In this exercise, we look for the biaxial strain in the (0001) plane at which W3MoSe8 (P-6m2) has a mean nearest-neighbour distance of 2.538 Å, to within 0.001 Å. The calculations use PBE+D3(BJ) in GPAW. In this exercise, calculations are limited to -1, -0.5, 0, +0.5 and +1 %.

The calculation at 0 % comes out at 2.532 Å.

We move to +1 %, since the value so far is too low and stretching a crystal usually moves its atoms apart. This run gives 2.538 Å. With 2.538 Å at +1 %, the target of 2.538 Å is met after two runs.